We look for the biaxial strain in the (001) plane at which FeCoCuPd (Pmmm) has a maximum atomic spin moment of 3.270 μB. A deviation of up to 0.004 μB is accepted. Each run is an LAK calculation with VASP 6.6.1. The crystal structures were relaxed beforehand with PBEsol. Runs can be done at -3, -1.5, 0, +1.5 and +3 % and nowhere else. Any answer has to come from one of these settings.

Starting point: 0 %. This gives 3.248 μB. The result lies below the target. A second run at +1.5 % should show the direction. It gives 3.270 μB. That is close enough to 3.270 μB. We stop after two runs.